# Tuning the minimum direct gap of AlBN2 (P3m1) by biaxial strain in the (0001) plane

Aim: to find the biaxial strain in the (0001) plane at which the minimum direct gap of AlBN2 (P3m1) reaches 4.77 eV, within 0.02 eV. Method: PBE calculations in CP2K. Before these calculations, all structures were relaxed with PBEsol. No setting other than -2, -1, 0, +1 and +2 % can be used in the runs.

First setting: +1 %. Result: 4.93 eV. The result lies above the target. A single run cannot indicate the direction of change, so a second is made at 0 %, returning 5.05 eV. Estimate (straight line through the last two runs): about +2.3 %. Next run at +2 %, nearest available. Result: 4.77 eV. That lies within the tolerance, and no further runs are needed.